**Steering LiAlO2 (R-3m) towards a target minimum direct gap through the strain along [1-100] under uniaxial stress**

Calculations with PBE, run in Quantum ESPRESSO 7.5, are used to find the strain along [1-100] under uniaxial stress that brings the minimum direct gap of LiAlO2 (R-3m) to 5.962 eV, allowing 0.010 eV either way. The choice is limited, as the calculations can be carried out only at 0, +0.8, +1.6 and +2.4 %.

A first calculation at 0 % comes out at 6.255 eV. The search began at an extreme setting, and the result came out too high. That leaves settings on one side only. Trying +1.6 % next gives 6.069 eV.

Drawing a straight line through the two most recent results puts the target near +2.52 %. We run at +2.4 %, the closest setting on offer, and get 5.962 eV. That lies within the tolerance, and no further runs are needed.

The table that follows brings together every run mentioned so far, in the order in which it was made.

| strain (%) | minimum direct gap (eV) |
|---|---|
| 0 | 6.255 |
| 1.6 | 6.069 |
| 2.4 | 5.962 |